Which crystal has a volume per atom of 13.143 Å³, within 0.600 Å³? There are 10 crystals of space group C222 to choose from. We calculate the volume per atom for one at a time, with PET-OMat-S in UPET.

For every candidate we already know the mean atomic mass. The table gives it.

| candidate | mean atomic mass (u) |
|---|---|
| ZrTi2VSi6Ge2 | 45.97 |
| ZrTaNb2Si8 | 56.89 |
| Cr2MoSi6 | 40.94 |
| TaNb3Si8 | 57.03 |
| Hf3TaSi8 | 78.42 |
| HfV3O8 | 38.28 |
| Cd3HgAs8 | 94.77 |
| HfTi2MoO8 | 41.51 |
| Zr3TiSi4Ge4 | 60.37 |
| In8AuSb | 123.73 |

Among crystals of space group C222, a higher mean atomic mass mostly goes with a larger volume per atom. This is known from earlier results, and it guides our choice.

We start with Cd3HgAs8. The result is 26.875 Å³. The value is above the target. The next candidate should have a lower mean atomic mass. We take HfV3O8, whose mean atomic mass is 38.28 u. The result is 12.094 Å³. The last two results define a straight line. On it, the target falls at a mean atomic mass of about 42.29 u. HfTi2MoO8 comes closest, with 41.51 u, and gives 12.778 Å³. This crystal is the one we were looking for.